To see where the surface energy of AlAu2 (I4/mmm) comes to 1.792 J/m² within 0.001 J/m², I varied the thickness of a film with (001) faces and calculated each case with vdW-DF-cx in SIESTA. Runs are possible only at 4.4, 8.8, 13.1 and 17.5 Å.

The first calculation was at 8.8 Å. It came out at 1.756 J/m². This was too low. To see which way the value moves, I ran 13.1 Å as well and got 1.793 J/m². Close enough to the target, so I stopped here.